**The strain along [100] under uniaxial stress at which Ga3AlAs4 (Pmm2) reaches a chosen minimum direct gap**

Using HSE06@PBE in GPAW, we calculate the minimum direct gap of Ga3AlAs4 (Pmm2) at several values of the strain along [100] under uniaxial stress until it reaches 1.30 eV, within 0.01 eV. Before these calculations, the structures were relaxed with PBEsol, which is not the method used for the values themselves. Here the available settings are 0, +1, +2 and +3 %, and results exist for no others.

The search opens with a run at 0 %, which gives 1.57 eV. We started at one end of the available settings, and the value there is too high. Only the settings on the opposite side can help, so the next run uses +1 % and yields 1.48 eV. A straight line through the last two runs reaches the target at about +3.0 %. The nearest available setting is +3 %, which gives 1.30 eV. That is close enough to the target, and the search is complete after three runs.